Using UPET 0.3.1 with PET-MAD-S 1.6, a series of runs is made to locate the biaxial strain in the (10-10) plane at which the volume per atom of AlB4N5 (R3m) matches 6.652 Å³ to within 0.020 Å³. The available runs are restricted to -2, -1, 0, +1 and +2 %.

Run one is made at 0 % and gives 6.758 Å³. It is known that stretching a crystal usually gives it more volume. With the present value too high, the search therefore moves to -1 %, which returns 6.648 Å³. This falls within tolerance, so the search is complete after two runs.